Finding the biaxial strain in the (010) plane that gives Cd6TeSe5 (Cm) a chosen density

We look for the biaxial strain in the (010) plane at which the density of Cd6TeSe5 (Cm) reaches 5.25 g/cm³ within 0.01 g/cm³, and answer this with MACE-MPA-0 calculations in MACE 0.3.16. Only the settings 0, +0.75, +1.5 and +2.25 % are open to calculation.

Our first run uses 0 % and returns 5.29 g/cm³. So far the result is too high, and stretching a crystal usually lowers its density. The search therefore continues with +0.75 % and obtains 5.25 g/cm³. This meets the target: at +0.75 %, the result is 5.25 g/cm³, after two runs in total.